Among 10 crystals of space group C2/m, one with a minimum direct gap of 5.051 eV within 0.100 eV is sought. LAK calculations in VASP 6.6.1 treat one candidate at a time. All crystal structures are those relaxed with PBEsol before the present runs. For every candidate the mean atomic mass is available beforehand:

```
candidate  mean atomic mass (u)
Mg4ZrTiO8                  26.0
Zr3Hf2O10                  52.7
LiNbS3                     39.2
ScInO3                     41.6
Mg4ZrSiO8                  24.6
YGaInN3                    52.6
YIn3N4                     61.2
Sn2OF5                     43.6
Al4GeO8                    23.7
BaSnP2O8                   37.2
```

In earlier results for crystals of space group C2/m, those whose mean atomic mass is higher mostly have a smaller minimum direct gap. The selection follows this rule, restricted to crystals of space group C2/m. A first calculation for YIn3N4 yields 1.405 eV. Below target, so a lower mean atomic mass is needed. Mg4ZrTiO8, at 26.0 u, gives 3.627 eV. Too low: the search moves to a lower mean atomic mass, choosing Al4GeO8 (23.7 u). The result is 5.007 eV. The value lies within the tolerance, so this crystal is the answer to the search.